# The thickness of a film with (100) faces at which TaNbN2 (Imm2) attains a specified mean nearest-neighbour distance

This brief records a search for the thickness of a film with (100) faces that brings the mean nearest-neighbour distance of TaNbN2 (Imm2) to 2.092 Å, to within 0.002 Å, using MACE-MPA-0 as implemented in MACE. Only the settings 4.4, 5.9, 7.4 and 8.9 Å are accessible to the calculations.

The first run, at 7.4 Å, gives 2.134 Å. Since the value is too high and the direction is not yet known, 5.9 Å is tried next. The result is 2.104 Å. The direction was correct, though the step was too small. At 4.4 Å, further on, the value is 2.093 Å. The target is thereby reached within the tolerance, which ends the search after a total of three runs.